## Finding the pressure that gives V2MoS6 (P4_2/mnm) the volume per atom we want

We now use VASP and PBEsol to find out at what pressure the volume per atom of V2MoS6 (P4_2/mnm) comes to 16.57 Å³, allowing a tolerance of 0.08 Å³. You cannot pick any setting you like, though. A run can be carried out at 0, 5, 10 and 15 GPa only.

Our first calculation is at 15 GPa. The result is 15.54 Å³. At the moment the value is too low. It helps to recall that pressure lowers the volume per atom. Following this, we choose 10 GPa, and the result is 16.01 Å³. A straight line through the last two runs reaches the target at about 4.0 GPa. The nearest setting available is 5 GPa, which gives 16.54 Å³. This is within the tolerance, so the search ends here.